# Searching crystals of two elements for a set maximum zone-centre phonon frequency without LO shift

Of 10 crystals of two elements, we looked for one with a maximum zone-centre phonon frequency without LO shift of 316.0 cm⁻¹ to within 10.0 cm⁻¹, calculating the maximum zone-centre phonon frequency without LO shift with PBEsol in the unnamed plane-wave code for one candidate at a time.

The table gives the mean atomic mass of each candidate, known in advance.

\begin{tabular}{lrr}
\hline
candidate & structure & mean atomic mass (u) \\
\hline
La2O3 & R-3 & 65.2 \\
Li3N & P6/mmm & 8.7 \\
Cu2Sn3 & P-3m1 & 96.6 \\
Ga3Ru & P4\_2/mnm & 77.6 \\
V3Ni2 & I4/mmm & 54.0 \\
TiIr3 & Cu3Au type & 156.1 \\
TiAu4 & I4/m & 167.1 \\
Ag2Mo3 & C2/m & 100.7 \\
Al3Cu & C2/m & 36.1 \\
SrSi2 & R-3m & 47.9 \\
\hline
\end{tabular}

Earlier results for crystals of two elements showed that those with a higher mean atomic mass mostly had a lower maximum zone-centre phonon frequency without LO shift, and this guided the choice.

For the first candidate, Cu2Sn3, the maximum zone-centre phonon frequency without LO shift came out as 166.8 cm⁻¹. The result was below the target, so SrSi2 came next, at a lower mean atomic mass of 47.9 u. It gave 402.1 cm⁻¹. A linear estimate from the last two results gave a mean atomic mass of about 65.7 u. The closest remaining candidate was La2O3 (65.2 u), which gave 537.4 cm⁻¹. The step to La2O3 led away from the target, against expectation, so the mean atomic mass did not tell the whole story. The search continued. To bring the value down, we picked Ga3Ru, with a higher mean atomic mass of 77.6 u, and obtained 316.2 cm⁻¹. This was the crystal the search had been looking for, found after four runs.